The aim of this part was to find the share of N replaced by P at which the volume per atom of AlN (rock salt) reached 12.514 Å³, within 0.400 Å³. To answer this, calculations were run with PBEsol in VASP. We were able to run the calculations at 0, 25, 50, 75 and 100 % and at no other settings.

The first setting tried was 0 %, and the result was 8.272 Å³. The value from the first run was too low, and that run had been made at one end of the range of settings. This left only settings on one side, and of these 25 % was run next, giving 10.404 Å³. The last two runs, joined by a straight line, pointed to about 50 %. Since the nearest available setting was 50 %, the run was made there. It gave 12.423 Å³. This result was close enough to the target of 12.514 Å³, and the search was stopped after three runs.